Searching crystals that contain oxygen for a given net spin moment per atom

Task: among 13 crystals that contain oxygen, identify one whose net spin moment per atom is 2.487 μB to within 0.030 μB. The net spin moment per atom is obtained with PBE+U calculations in GPAW 26.7.0, one crystal at a time. The geometries used here come from relaxations with PBE.

The following table lists the density of states near the Fermi level for each candidate, taken from earlier calculations.

| candidate | structure | DOS within 0.2 eV of the Fermi level (states/eV per atom) |
|---|---|---|
| CaVO3 | cubic perovskite | 0.272 |
| ZnCuSn2O6 | R3 | 0.426 |
| MnO | wurtzite | 0.017 |
| La2MnFeO6 | Fm-3m | 0.327 |
| LaFeBiO | P4/nmm | 0.256 |
| Sc2MnFeO6 | Fm-3m | 0.380 |
| MgCuO2 | P3m1 | 0.184 |
| TiCrPb2O6 | P4/mmm | 0.362 |
| VWO4 | Cmmm | 0.226 |
| Ni2TeO | P2_1/m | 0.273 |
| ScRu2BiO6 | R3 | 0.587 |
| TaRuO4 | Cmmm | 0.554 |
| La2TiMnO6 | P4/mmm | 0.305 |

Among crystals that contain oxygen, a higher density of states near the Fermi level has mostly gone with a smaller net spin moment per atom in earlier results, and we use this to choose. The calculation for TaRuO4, taken first, gives 0.152 μB. Since the value falls short of the target, we choose a lower density of states near the Fermi level: MnO (0.017 states/eV per atom), which gives 2.500 μB. This is the crystal we were looking for, so the search ends here.